At which biaxial strain in the (0001) plane does the density of CaGaGeH (P3m1) come to 4.163 g/cm³, within 0.009 g/cm³? We settle this by calculations with PBE in GPAW 26.7.0. Calculations are available only at the following settings: -1, 0, +1 and +2 %.

Starting at +2 %, the result is 4.103 g/cm³.

The value so far is too low. Since stretching a crystal usually lowers its density, the next setting to try is 0 %, which gives 4.216 g/cm³.

From a linear estimate based on the last two runs, the target should be reached near +0.9 %. The closest setting we can use is +1 %, and it yields 4.159 g/cm³.

This is within the tolerance, so the search ends here after three runs.